The target is a maximum zone-centre phonon frequency without LO shift of 195.13 cm⁻¹ ± 0.50 cm⁻¹ for TaNbIr2 (P4/mmm). The biaxial strain in the (001) plane is varied and each setting is evaluated with MACE-MPA-0 in MACE. Calculations are available only at the following settings: -1.6, -0.8, 0, +0.8 and +1.6 %.

At +1.6 %, the initial calculation yields 190.01 cm⁻¹.
With the first result, obtained at the end of the range, lying below the target, the remaining candidates all lie on one side. +0.8 % follows and yields 192.68 cm⁻¹.
A linear fit to the two most recent results places the target near +0.07 %. At 0 %, the nearest setting available, the result is 195.07 cm⁻¹.
The target of 195.13 cm⁻¹ is thus reached within tolerance after three runs.